We want to find the strain along [11-20] under uniaxial stress at which CaMg2Bi2 (P-3m1) has a volume per atom of 29.06 Å³, to within 0.03 Å³. The calculations are done with PBEsol in Quantum ESPRESSO. The runs can only be carried out at the following settings: -4.5, -3, -1.5 and 0 %.

Run 1 is made at 0 %. Result: 29.45 Å³.

Known from physics: stretching a crystal usually gives it more volume. With the current value too high, the search moves to -3 % and obtains 29.05 Å³.

The target is reached within the tolerance after two runs, and the search is complete.